Goal: a density of 3.36 g/cm³ for Al3As2P (P3m1), within 0.01 g/cm³, by adjusting the biaxial strain in the (10-10) plane. All runs use PET-OMat-S+D3(BJ) in UPET 0.3.1. The workflow only runs at a fixed set of settings, so I can choose among -2, -1, 0, +1 and +2 % and no other values.

My first run is at +1 % and gives 3.27 g/cm³. So far the result has been too low. Stretching a crystal usually lowers its density, which is why I chose 0 % for the next run. The result was 3.31 g/cm³.

Drawing a straight line through the last two points, I expect the target at about -1.2 %. The run at -1 %, the nearest setting, gives 3.35 g/cm³. That is within the tolerance, so the search stops here.